The target is an isotopically pure lattice thermal conductivity at 300 K of 6.8 W/(m K), within 0.7 W/(m K), among 10 crystals that contain sulfur. Each candidate's isotopically pure lattice thermal conductivity at 300 K is calculated in turn with PET-OMat-S in UPET. Earlier calculations already give the transverse speed of sound of every candidate. They are listed below.

| candidate | structure | transverse speed of sound (km/s) |
|---|---|---|
| MgS | rock salt | 4.4 |
| ZnBeS2 | P6_3mc | 3.7 |
| Li8Se3S | Pm-3m | 3.1 |
| Zn2BeSeS2 | P3m1 | 2.9 |
| MgZn2SeS2 | P3m1 | 2.6 |
| Cd2SeS | P3m1 | 1.8 |
| Mg2SeS | P-4m2 | 2.5 |
| FeSeS | P2/m | 4.1 |
| Li2S | antifluorite | 4.5 |
| CdHg2S3 | Imm2 | 1.7 |

Among crystals that contain sulfur, a higher transverse speed of sound has mostly gone with a higher isotopically pure lattice thermal conductivity at 300 K in earlier results. That guided the choice here.

I started with FeSeS. Its isotopically pure lattice thermal conductivity at 300 K comes out as 22.5 W/(m K).

Since the value is too high, the next choice is Cd2SeS, whose transverse speed of sound is lower at 1.8 km/s. The result is 9.7 W/(m K).

That is too high, so the next candidate has a lower transverse speed of sound: CdHg2S3, at 1.7 km/s. It gives 1.3 W/(m K).

The search is done and did not find the crystal. Judging from the rule and the three runs made, it should have a transverse speed of sound between 1.7 km/s and 1.8 km/s, and none of the candidates not yet tried lies between those values. Of what was computed, Cd2SeS came closest at 9.7 W/(m K).